To locate the biaxial strain in its plane giving an electron affinity of 5.666 eV (within 0.005 eV) for CrAsS4 (single layer), a series of SCAN calculations was run in VASP 6.6.1. All crystal structures had been relaxed with r2SCAN before these calculations. The grid of settings comprised 0, +0.75, +1.5 and +2.25 % only.

The initial setting was 0 %, giving 5.574 eV. The starting run was made at the end of the available range, and its value was too low. Only settings on one side were left, and +1.5 % was tried next. It gave 5.642 eV. From the last two points, a linear estimate put the target at roughly +2.03 %. The closest setting, +2.25 %, was used next and gave 5.666 eV. This agreed with the target of 5.666 eV within the tolerance, and no more runs were needed after three runs.